At what biaxial strain in the (001) plane does the mean nearest-neighbour distance of AlFe7 (I4/mmm) reach 2.415 Å, within 0.002 Å? We answer this with calculations using PBEsol in VASP 6.6.1. Only the following settings are available for runs: 0, +1.2, +2.4 and +3.6 %.

The first run, at 0 %, gives 2.409 Å. Because stretching a crystal usually moves its atoms apart, a result that is too low points toward +1.2 %. Running at +1.2 %, we obtain 2.418 Å. The available settings 0 % and +1.2 % are neighbours, and the target of 2.415 Å lies between their results, yet neither result is within the tolerance. The closest of the two is +1.2 %, with 2.418 Å. A straight line between the two results reaches the target at about +0.8 %.